# Which of the crystals with the bcc structure has the wanted elastic constant C12

Which of 8 crystals with the bcc structure has an elastic constant C12 of 160.53 GPa, within 6.00 GPa? The elastic constant C12 is calculated for one candidate at a time, with optB88-vdW in CP2K 2026.2.

We start from known values of the mean nearest-neighbour distance. Earlier calculations give them for all candidates, as listed below.

\begin{tabular}{lr}
\hline
candidate & mean nearest-neighbour distance (Å) \\
\hline
Ba & 4.31 \\
Ta & 2.87 \\
K & 4.54 \\
Nb & 2.87 \\
Li & 2.97 \\
Mo & 2.74 \\
Ag & 2.87 \\
W & 2.75 \\
\hline
\end{tabular}

We choose candidates using a trend in earlier results for crystals with the bcc structure. In these, the elastic constant C12 is mostly lower when the mean nearest-neighbour distance is larger.

Nb is the first candidate. It gives 137.70 GPa. The result is below the target. The next choice is Mo, with a smaller mean nearest-neighbour distance of 2.74 Å. It gives 163.56 GPa. The value fits the target within the tolerance. The search ends after two runs.